The aim is to find the pressure at which CoCu2SnSe4 (Fmm2) has a volume per atom of 20.98 Å³, to within 0.06 Å³. I use PBEsol in VASP. I can run calculations only at the following settings: 0, 1.5, 3 and 4.5 GPa.

I start at 0 GPa and obtain 21.81 Å³. My current result is too high, and pressure lowers the volume per atom. I therefore chose 1.5 GPa and obtained 21.36 Å³. From a straight line through the last two points, the target lies at roughly 2.8 GPa. I use 3 GPa and get 20.95 Å³. The value is close enough to 20.98 Å³, so I end the search after three runs.